Which of 14 sheets that contain hafnium reaches an effective hole mass of 0.359 mₑ, within 0.010 mₑ? We answer this with rev-vdW-DF2 in VASP, calculating one candidate at a time. Each candidate already has a band gap from earlier calculations. The table collects these values.

```
candidate            form  band gap (eV)
Hf2Se3S          3 layers           0.43
HfSe2            2 layers           0.46
HfS2             3 layers           1.10
HfSnO3           2 layers           2.60
ZrHf4Se10        2 layers           0.40
Hf2SnS6          2 layers           0.92
HfPt3Te4Se4  single layer           0.32
HfPtSe2S2    single layer           0.52
HfSn2SeS5        2 layers           0.60
ZrHfSe4      single layer           0.46
ZrHf2Se6     single layer           0.47
ZrHfSn2S8    single layer           1.26
Hf3Se5S          2 layers           0.54
HfSeS            3 layers           0.48
```

In earlier results, sheets that contain hafnium whose band gap is larger mostly show an effective hole mass that is larger. The choice of candidates relies on this.

For Hf3Se5S, the first candidate, the calculation yields 0.192 mₑ. To raise the value, the next candidate is HfS2, with a larger band gap of 1.10 eV. It gives 0.269 mₑ. Too low, so we choose ZrHfSn2S8, whose band gap is larger at 1.26 eV. Its result is 0.360 mₑ. With this result inside the tolerance, the search is complete.